## On the biaxial strain in the (100) plane required for a given volume per atom of TaWMo2Si8 (Pmmm)

The aim is to find the biaxial strain in the (100) plane at which the volume per atom of TaWMo2Si8 (Pmmm) equals 14.161 Å³, within a tolerance of 0.020 Å³. The calculations use PET-OMat-S in UPET. The set of settings at which calculations were possible is limited to -0.75, 0, +0.75 and +1.5 %.

The starting point is 0 %, for which the calculation returns 13.891 Å³.

The value obtained so far is too low. Since stretching a crystal usually gives it more volume, the next run uses +1.5 %, which gives 14.158 Å³. The search is thus complete after two runs: +1.5 % gives 14.158 Å³, which is within the tolerance.